At which strain along [010] under uniaxial stress does the transverse strain of WSiGe (Ibam) reach -0.165 %, within 0.030 %? I answered this with PBEsol calculations in VASP 6.6.1. The only settings available for runs are -2.4, -1.2, +1.2 and +2.4 %.

I began with +2.4 % and got -0.315 %. The result so far is too low. Since a crystal that is stretched in one direction usually shrinks across it, I moved to -1.2 %, which gives 0.179 %. The linear estimate from the last two points is about +1.3 %. I ran the closest available setting, +1.2 %, and got -0.164 %. The target of -0.165 % is met within the tolerance, and the search stops.

The table below lists every run from this page in the order they were done.

| strain (%) | transverse strain (%) |
|---|---|
| 2.4 | -0.315 |
| -1.2 | 0.179 |
| 1.2 | -0.164 |